Here 12 crystals that contain germanium are screened for a minimum direct gap of 3.331 eV, with a tolerance of 0.100 eV, by calculating one candidate after the other with HSE06@PBE in GPAW. The crystal structures were relaxed beforehand with PBE. Each candidate comes with a known mean atomic mass, listed here.

```
candidate	structure	mean atomic mass (u)
RbGeI3	P2_1/m	108
Cs2RbGe3I9	P-3m1	114
SiGeSnN4	Pm	39
RbNaGeAs2	Ima2	66
Si3Ge3N8	Imm2	30
Si2Ge3Sn	Imm2	65
Si4GePbN8	Pm	36
GeSeS	I2_12_12_1	61
Ba6SiGeI4	Fdd2	119
Ge2TeS	Cm	76
MgGe2TeO6	Fm-3m	39
HfCd2GeO6	R3	57
```

Since earlier results for crystals that contain germanium show that a higher mean atomic mass mostly comes with a smaller minimum direct gap, that relation is used to decide which candidate to try.

The first candidate is SiGeSnN4, and its minimum direct gap comes out at 2.859 eV. Being too low, this calls for a candidate with a mean atomic mass that is lower. Si3Ge3N8, at 30 u, gives 3.263 eV. This is the one we were after, which ends the search after two runs.